## TiSiGe (C2/c): biaxial strain in the (001) plane required for a target in-plane stress

Calculations with PBEsol in GPAW determine at which biaxial strain in the (001) plane the in-plane stress of TiSiGe (C2/c) reaches 3.2 GPa within 0.4 GPa. Calculations are available only at -1.6, -0.8, +0.8 and +1.6 %.

We start at −1.6 %, which gives −5.4 GPa. The current value is too low, and more stretching needs more tensile stress. Accordingly, +0.8 % is tried next and yields 2.4 GPa. The last step went the right way but not far enough, so the next run is at +1.6 %, further on. It gives 4.6 GPa. The search ends without a match: +0.8 % and +1.6 % are adjacent settings whose results bracket 3.2 GPa, but both lie outside the tolerance. +0.8 % comes closest, at 2.4 GPa, and a straight line between the two results meets the target near +1.09 %.